The question is at which biaxial strain in the (010) plane the density of Li5BrCl4 (Immm) reaches 2.47 g/cm³. A tolerance of 0.01 g/cm³ is allowed. Calculations with PBEsol in Quantum ESPRESSO answer it. The search is limited to the settings -1.2, 0, +1.2 and +2.4 %.

The first run is at 0 %. It gives 2.51 g/cm³.

The value so far is too high. We know that stretching a crystal usually lowers its density. The next setting is therefore +1.2 %. It gives 2.47 g/cm³. That lies within the tolerance. The search took two runs.